The search is for a crystal among 13 crystals that contain zirconium whose effective electron mass is 0.57 mₑ, within 0.01 mₑ. Candidates are calculated one at a time with PBE in CP2K 2026.2. Relaxation of the crystal structures had been done with PBE+D3(BJ) before the present calculations.

Previous calculations provide the band gap for all candidates.

| candidate | band gap (eV) |
|---|---|
| ZrHf2S6 (P-3m1) | 0.8 |
| Zr4Se3S5 (Pm) | 0.4 |
| SrZrI2O2 (P4mm) | 1.2 |
| ZrGePb2O6 (Pmm2) | 2.0 |
| ZrSb2H2O6 (P-3m1) | 3.1 |
| ZrHf3Se4S4 (P3m1) | 0.5 |
| ZrPbI2O2 (P4mm) | 1.0 |
| CaZrI2O2 (P4mm) | 1.1 |
| ZrHf2S6 (R-3) | 0.8 |
| ZrHf3SeS7 (Cm) | 0.6 |
| ZrTe2O8 (P-3m1) | 2.7 |
| ZrHf3Se4S4 (Pm) | 0.4 |
| BaZrI2O2 (P4mm) | 1.1 |

Since earlier results for crystals that contain zirconium mostly pair a larger band gap with a larger effective electron mass, the candidates are chosen accordingly.

The calculation for the first candidate, BaZrI2O2, yields 0.67 mₑ. The result is too high. The next candidate therefore has a smaller band gap: Zr4Se3S5, at 0.4 eV, which gives 0.57 mₑ. The result agrees with 0.57 mₑ within the tolerance, which identifies this crystal as the one sought.